# Mean nearest-neighbour distance of WMoN2 (P-3m1) as a function of biaxial strain in the (10-10) plane

Calculations with PBEsol in VASP 6.6.1 are used to locate the biaxial strain in the (10-10) plane at which the mean nearest-neighbour distance of WMoN2 (P-3m1) equals 2.175 Å to within 0.001 Å. Runs are available only at -1, 0, +1 and +2 %.

The first run, at 0 %, gives 2.166 Å. Because stretching a crystal usually moves its atoms apart, a value that is too low calls for a move toward +1 %. That run gives 2.175 Å. The value falls inside the tolerance, and the search ends here.